Of 16 crystals that contain yttrium, the aim was to identify one with a formation energy of -0.686 eV/atom, to within 0.100 eV/atom. The formation energy was obtained with LDA in VASP, candidate by candidate.

The table below lists the mean nearest-neighbour distance of the candidates, as obtained in earlier calculations.

```
candidate	structure	mean nearest-neighbour distance (Å)
YNbSiGeS8	I-4m2	2.241
LaY2BiSe4	P4/mmm	2.932
LaYTi2O6	P-3m1	2.015
YNi2Pt3	Cmmm	2.567
YAl4GaN6	P3m1	1.914
YScTa2O8	P2	1.953
LuY2ScTa4O16	C2	1.952
YScGaN3	Imm2	2.175
YInAu4	F-43m	2.889
LaYO3	R-3c	2.226
YScO3	R3c	2.076
LuYO3	R-3c	2.143
YNbSiGeSe8	I-4m2	2.387
YInAgAu3	R3m	2.859
Y4As2Se3	P-6m2	2.781
La3YO6	Pm	2.314
```

In selecting candidates, I relied on the trend found earlier for crystals that contain yttrium: those with a larger mean nearest-neighbour distance mostly showed a higher formation energy.

For the first candidate, YScTa2O8, the calculation gave a formation energy of -3.612 eV/atom.

The value fell short of the target, and YNi2Pt3, whose mean nearest-neighbour distance of 2.567 Å was larger, was calculated next. It gave -0.616 eV/atom.

This crystal met the target within the tolerance, which concluded the search after two runs.